Calculations with r2SCAN in VASP are used to find the biaxial strain in the (001) plane at which Zr4GeSb7 (Pm) has an in-plane stress of −1.66 GPa, to within 0.30 GPa. At settings other than -1.6, -0.8, +0.8 and +1.6 %, no runs could be done.

Starting at +0.8 % gives a value of 1.53 GPa.

Up to this point the value was too high. It is known that more stretching needs more tensile stress, so the search moved to −0.8 % and obtained −1.62 GPa.

This meets the target within the tolerance, which ended the search.